Crystals of 5 elements: selecting by band gap

Question: which of 13 crystals of 5 elements has a band gap of 0.242 eV, within 0.040 eV? The band gap is calculated with LDA in GPAW 26.7.0 with local orbitals, one candidate at a time. The geometries come from an earlier relaxation with r2SCAN.

The mean atomic mass is known for all of them. It is listed below.

| candidate | mean atomic mass (u) |
|---|---|
| Mg2BeCd2HgSe6 (Pm) | 79.74 |
| GaAgHg2Se3S (Cm) | 105.97 |
| Na2HgSnTe2S2 (Fmm2) | 85.58 |
| Al2GaIn5Sb2P6 (Fmm2) | 70.45 |
| BaAg2GeSeS3 (Cm) | 75.11 |
| Ag2HgSnTe2S2 (Fmm2) | 106.80 |
| GeSnBi2Sb2Te8 (C2/m) | 133.83 |
| Mg2BeCd2HgS6 (Pm) | 56.28 |
| Al2Ga5InSb2P6 (Fmm2) | 59.17 |
| Au2HgSnTe2S2 (Fmm2) | 129.07 |
| Mg2BeCd2HgTe6 (Pm) | 104.05 |
| BaAg2GeSe3S (Cm) | 86.83 |
| MgZnCd2Hg2Te6 (C2) | 123.44 |

The choice rests on earlier results for crystals of 5 elements. In these, the band gap mostly falls as the mean atomic mass rises.

For Au2HgSnTe2S2, the first candidate, the calculation gives 0.000 eV. The last result is too low. So a crystal with a lower mean atomic mass is next: MgZnCd2Hg2Te6, with 123.44 u. It gives 0.246 eV. The tolerance is met, so this is the crystal we wanted.